The question is which biaxial strain in the (001) plane gives HfTiSi2Ge2 (F222) an in-plane stress of -2.89 GPa, within 0.60 GPa. Runs at several settings with PET-OMAD-S in UPET answer it. For reference, the available settings are -2.4, -1.2, +1.2 and +2.4 %, and no others.

We begin at -2.4 %, which gives -6.98 GPa. It is known that more stretching needs more tensile stress. With the current value too low, the next setting to try is -1.2 %, which yields -3.28 GPa. This lies within the tolerance, so the search ends after two runs.